### Looking for the right density among crystals of two elements

Which of 8 crystals of two elements has a density of 6.653 g/cm³, within 0.200 g/cm³? Calculations with PBE in VASP, one candidate at a time, can find out. Already on hand for all candidates is the mean atomic mass, given below.

| candidate | mean atomic mass (u) |
|---|---|
| K3Te2 (R-3c) | 74 |
| Tb4S (Pm-3m) | 134 |
| CdS5 (I4/m) | 45 |
| PbSe (Cm) | 143 |
| AsSe3 (Cu3Au type) | 78 |
| Sb2As (antifluorite) | 106 |
| CuF (P4/mmm) | 41 |
| Cd2As (P6/mmm) | 100 |

Guided by earlier results for crystals of two elements, the search relies on the finding that those with a higher mean atomic mass mostly show a higher density.

1. The first candidate is PbSe, and its density comes out as 7.808 g/cm³.
2. Above the target, then. Next in line is Sb2As, chosen for its lower mean atomic mass of 106 u, and it gives 6.209 g/cm³.
3. To bring the value up, a crystal with a higher mean atomic mass is chosen: Tb4S, at 134 u. It gives 7.329 g/cm³.

In the end, no crystal turned up. Between 106 u and 134 u is where the mean atomic mass of the sought crystal ought to fall, according to both the rule behind the search and the values obtained so far, but every candidate not yet tried lies outside that band. The best near miss was Sb2As, at 6.209 g/cm³.